We used SIESTA with WC to work out which pressure gave Na3InSe2 (Pmmm) a lattice parameter a of 4.062 Å, allowing 0.007 Å either way. Only the settings 0, 0.5, 1 and 2 GPa are admissible for the calculations.

Our first try was at 0 GPa, which came out at 4.101 Å. Since pressure usually shortens the lattice parameters, and our value was too high, we went to 1 GPa next. It came out at 4.023 Å.

The linear estimate from the last two runs put the target at about 0.50 GPa, so we went to 0.5 GPa, the nearest available setting. That gave 4.061 Å. That fell inside the tolerance, and we were done after three runs.